Using PET-OMat-S in UPET, we look for the biaxial strain in the (001) plane at which the mean nearest-neighbour distance of SrYCo4C4 (F222) comes to 2.0809 Å, with a tolerance of 0.0010 Å. The calculations are possible at -3, -2, -1 and 0 % and at no other setting.

The first run, at 0 %, gives 2.0840 Å. The current value is too high, and stretching a crystal usually moves its atoms apart. The next setting is therefore -1 %. It returns 2.0789 Å. The search ends here without a setting that works. Between -1 % and 0 % the result crosses 2.0809 Å, but both values fall outside the tolerance. Of the two, -1 % comes closest with 2.0789 Å. A straight line between them hits the target at roughly -0.6 %.